The search covers 12 crystals of space group P6_3/mmc, looking for an elastic constant C33 of 47.07 GPa within 9.00 GPa. I calculated the elastic constant C33 for one candidate at a time, with SevenNet-0 in SevenNet.

From earlier calculations, the mean nearest-neighbour distance of each candidate is already known:

<table>
<tr><th>candidate</th><th>mean nearest-neighbour distance (Å)</th></tr>
<tr><td>InTlS2</td><td>2.81</td></tr>
<tr><td>CeNiAs</td><td>2.61</td></tr>
<tr><td>LiTaO2</td><td>2.14</td></tr>
<tr><td>KLiS2</td><td>2.51</td></tr>
<tr><td>LaCuO2</td><td>1.97</td></tr>
<tr><td>Zr2TeC</td><td>2.53</td></tr>
<tr><td>InNiAu</td><td>2.67</td></tr>
<tr><td>Zn2Ga2O5</td><td>1.97</td></tr>
<tr><td>Nb3Al3C5</td><td>2.08</td></tr>
<tr><td>Ti3Al3C5</td><td>2.05</td></tr>
<tr><td>BaZrTe3</td><td>3.11</td></tr>
<tr><td>AlAuS2</td><td>2.37</td></tr>
</table>

The choice is guided by earlier results for crystals of space group P6_3/mmc: in those, a larger mean nearest-neighbour distance mostly came with a lower elastic constant C33.

For the first run I took Nb3Al3C5, and the result is 290.94 GPa. The value is too high. Going to a larger mean nearest-neighbour distance leads to InTlS2 at 2.81 Å, which gives 72.77 GPa. Too high, so the next choice is a crystal whose mean nearest-neighbour distance is larger. That is BaZrTe3, at 3.11 Å, and it comes out at 42.04 GPa. That is close enough to 47.07 GPa, so the search stops with this crystal.